## Searching crystals of space group P6_3/mmc for a given bulk modulus

Calculations with PET-MAD-S 1.6, run in UPET, are made one candidate at a time to find which of 12 crystals of space group P6_3/mmc reaches a bulk modulus of 127.1 GPa, within 7.0 GPa. For each candidate, the mean nearest-neighbour distance is already available from earlier calculations.

| candidate | mean nearest-neighbour distance (Å) |
|---|---|
| Zr2RuC | 2.435 |
| AlInS3 | 2.431 |
| NaIn2 | 3.026 |
| NaCuSi | 2.585 |
| NaCuAs | 2.605 |
| ScInO3 | 2.083 |
| CaLaSn | 3.288 |
| ZrHfN2 | 2.258 |
| LiBeBi | 2.676 |
| TaC | 2.129 |
| Ta2CS | 2.304 |
| HfC | 2.223 |

Earlier results for crystals of space group P6_3/mmc show that those with a larger mean nearest-neighbour distance mostly have a lower bulk modulus. This guides the choice of candidates.

1. First in line is Ta2CS, with a calculated value of 192.1 GPa.
2. Too high. A larger mean nearest-neighbour distance should help, so NaCuSi (2.585 Å) comes next and yields 44.5 GPa.
3. Next comes AlInS3, whose mean nearest-neighbour distance of 2.431 Å is closest to the linear estimate of 2.428 Å. Its result is 85.6 GPa.

No match was found. The expected mean nearest-neighbour distance lies between 2.304 Å and 2.431 Å, based on the results collected and on the rule that steered the search. None of the candidates not yet tried falls inside this interval. The one that came closest was AlInS3, with 85.6 GPa.